### Finding a target density among crystals of three elements

Among 14 crystals of three elements, I searched for one with a density within 0.20 g/cm³ of 6.84 g/cm³, calculating the candidates one at a time with rVV10 in the unnamed plane-wave code. Below, each candidate is listed with its known mean atomic mass.

```
candidate,mean atomic mass (u)
WMoSe4 (Pmma),99
Ga4Te3S3 (C2/m),76
FeClO (P2/c),36
AlSiTe (R-3m),61
PtMoS4 (P-6m2),70
CdPbSe2 (P-6m2),119
Bi2Te2Se (Cm),150
Mo5Te2Se8 (Cm),91
Si2SnC3 (P3m1),35
Au5HI4 (I4/mmm),149
Al2CoAg (P4/mmm),55
GeSnTe2 (P4mm),112
Cu3GeO4 (Cm),41
Au5HBr4 (I4/mmm),131
```

For crystals of three elements, earlier results indicate that a higher mean atomic mass mostly goes with a higher density, and I chose the candidates with this in mind.

The first candidate is Au5HBr4, and its density comes out as 7.89 g/cm³. The result lies above the target, so the next candidate was WMoSe4, with a lower mean atomic mass of 99 u. Its result is 7.71 g/cm³. That is too high, so I turned next to a crystal with a lower mean atomic mass: Ga4Te3S3, whose mean atomic mass is 76 u. It gives 5.05 g/cm³. A straight line through the last two results puts the target at a mean atomic mass of about 91 u. Of the remaining candidates, Mo5Te2Se8 comes nearest, at 91 u. It gives 6.74 g/cm³. I therefore take this crystal as the answer to the search, after four runs in total.